**The search for a given band gap among crystals of space group I-4 that contain sulfur**

Among 12 crystals of space group I-4 that contain sulfur, one with a band gap of 0.46 eV within 0.07 eV is sought. Candidates are calculated one after the other with PBEsol using FLEUR MaX-R8.1. The crystal structures used in these calculations had previously been relaxed with r2SCAN. The mean atomic mass of each candidate is already known and is listed in the following table.

```
candidate,mean atomic mass (u)
Al2CdS4,42
InTlTeS4,82
ZnCu2GeS4,49
GeSnS4,53
CdCuAgSiS4,55
AlGaCu2S4,44
MgZnGaAgS4,49
InTlAg2S4,83
AlGaAu2S4,77
Al4SeC2S,30
CaMgAlAgS4,41
ScAlCuAgS4,46
```

In selecting candidates, use is made of the observation, based on earlier results for crystals of space group I-4 that contain sulfur, that a higher mean atomic mass is mostly associated with a smaller band gap. As the first candidate, GeSnS4 is calculated, yielding a band gap of 2.10 eV. To lower the result, a candidate with a higher mean atomic mass is selected, namely InTlAg2S4 (83 u). It yields 0.00 eV. Drawing a straight line through the two most recent results, the target corresponds to a mean atomic mass of roughly 76 u. Among the candidates left, AlGaAu2S4, with 77 u, lies closest, and its calculation gives 0.34 eV. The result is below the target, which points to a crystal with a lower mean atomic mass. For CdCuAgSiS4, with a mean atomic mass of 55 u, the value obtained is 0.83 eV. After four runs, the search ends without a match. The results so far, read together with the rule that guided the search, place the wanted crystal at a mean atomic mass between 55 u and 77 u. However, none of the remaining candidates falls within this interval. The closest result was that of AlGaAu2S4, at 0.34 eV, against a target of 0.46 eV.